We sought the strain along [111] under uniaxial stress at which Sr2ZrTiO6 (Fm-3m) had a volume per atom of 12.920 Å³, within 0.008 Å³, and answered the question with PBEsol in VASP 6.6.1. Only the settings 0, +1, +2 and +3 % were open to calculation.

At +2 %, the first calculation yielded 13.024 Å³. The current result was too high. As stretching a crystal usually gives it more volume, the setting was moved to +1 %, where the value came out at 12.970 Å³. A straight line through the last two runs reached the target at about +0.1 %. The nearest available setting was 0 %, which gave 12.916 Å³. With 12.916 Å³ at 0 %, the target was met, and no further runs were needed. The search had taken three runs.